Our target is a shear modulus of 166.02 GPa, within 8.00 GPa, among 15 crystals that contain carbon. Candidates are calculated one at a time with PET-MAD-S 1.6 in UPET 0.3.1. Earlier calculations give the volume per atom for every candidate, as summarised in the following table.

| candidate | volume per atom (Å³) |
|---|---|
| WMo2C3 (R32) | 10.44 |
| Pb5C3 (Pmm2) | 23.29 |
| NbW4MoC6 (P-6m2) | 10.69 |
| Ti4Ru2C3N3 (Pm) | 10.05 |
| VWC2 (Pmm2) | 9.86 |
| Si8GeSnC10 (P1) | 11.02 |
| Ti2Si3C5 (R3m) | 11.43 |
| Ta5VC6 (C2/m) | 10.78 |
| Ag3Te2C3SN3 (Cm) | 27.14 |
| HfTi2CN2 (Immm) | 10.53 |
| Ta4NbMoC6 (Cm) | 11.03 |
| Ru2Mo2As3C (P3m1) | 13.96 |
| TiMoCN (R3m) | 10.02 |
| Y2CF (R-3m) | 16.52 |
| Zr6HfCN6 (Cm) | 12.22 |

For crystals that contain carbon, earlier results indicate that the shear modulus is mostly lower where the volume per atom is larger. We rely on this when choosing candidates. The search starts with Ag3Te2C3SN3, which gives 5.01 GPa. Being below the target, this calls for a candidate with a smaller volume per atom. Ru2Mo2As3C, at 13.96 Å³, gives 70.03 GPa. Since the value is too low, the next candidate should have a smaller volume per atom. We chose VWC2, with 9.86 Å³, and found 227.70 GPa. Drawing a straight line through the last two points, we expect the target at a volume per atom of roughly 11.46 Å³. Ti2Si3C5, at 11.43 Å³, is the nearest of those remaining and gives 106.92 GPa. A straight line through the last two results puts the target at a volume per atom of about 10.66 Å³. Of the candidates left, NbW4MoC6 comes nearest, with 10.69 Å³, and it gives 208.83 GPa. Since the value is too high, the next candidate should have a larger volume per atom. We chose Si8GeSnC10, with 11.02 Å³, and found 164.43 GPa. This is close enough to 166.02 GPa to satisfy the tolerance, and we take this crystal as the result.